At which biaxial strain in the (001) plane does the in-plane stress of Mg3Cd4Te6Se (Cm) reach 0.88 GPa, within 0.10 GPa? Calculations with PBEsol in GPAW are used to find it. The choice of setting is restricted to -2, -1, +1 and +2 %.

A first calculation at -1 % yields -0.50 GPa. The search moves to +1 %, because the value is too low and more stretching needs more tensile stress. At +1 % the result is 0.48 GPa. From the last two runs, a linear estimate gives roughly +1.8 %. The closest setting that can be used is +2 %. It yields 0.95 GPa. That meets the target of 0.88 GPa. Search complete.